The question for this part of the work was at what pressure the minimum direct gap of CsPbI2Cl (Pmmm) comes to 2.246 eV, within 0.003 eV. We answered it with PBEsol calculations in GPAW. All calculations start from structures that had previously been relaxed with PBE. Only the settings 0, 1, 2, 3 and 4 GPa were available for runs, and no values between them have been computed.

A first run at 0 GPa yielded 2.320 eV. Since the first result was too high and had come from a setting at the edge of the range, every remaining candidate lay on a single side of it. The search moved to 2 GPa, and this run gave 2.256 eV. The last step went in the right direction but not far enough, so we continued further to 4 GPa, which gave 2.229 eV. A straight line through the last two runs reaches the target at about 2.7 GPa. The nearest available setting is 3 GPa, and the run there gave 2.239 eV. The settings 2 GPa and 3 GPa are neighbours, and the target of 2.246 eV lies between their results, yet both miss it by more than the tolerance allows. The closest result came from 3 GPa, at 2.239 eV, and a linear interpolation suggests the target would be reached at about 2.6 GPa.